For AuPt (P4/mmm), the biaxial strain in the (110) plane that brings the Fermi velocity to 5.17 ×10⁵ m/s within 0.01 ×10⁵ m/s was sought through calculations with PBEsol+SOC in FLEUR. Prior to these calculations, the structures were relaxed with PBEsol. Runs are restricted to the settings -1, -0.5, 0, +0.5 and +1 %.

The first run, at 0 %, gave 5.13 ×10⁵ m/s. As the value was too low and the direction of change was not yet known, a second run was made at -1 %. It gave 5.07 ×10⁵ m/s. By a linear estimate, the target is reached at about +0.67 %. The run at the nearest setting, +0.5 %, yielded 5.17 ×10⁵ m/s. This result is within the tolerance, so the search was concluded.